**Which share of Sr replaced by Ca gives the target density in SrO (rock salt)**

The question is what share of Sr replaced by Ca brings the density of SrO (rock salt) to 4.58 g/cm³, give or take 0.08 g/cm³. It is settled by TPSS calculations in VASP 6.6.1. No setting other than 0, 25, 50, 75 and 100 % can be run.

The first run, at 0 %, gives 4.95 g/cm³. 50 % comes next and gives 4.20 g/cm³. The opening run, made at the end of the range, came out too high, which left only one direction to search. A straight line through the last two runs reaches the target at about 25 %. The nearest available setting, 25 %, gives 4.59 g/cm³. The result is within the tolerance. The search is complete after three runs.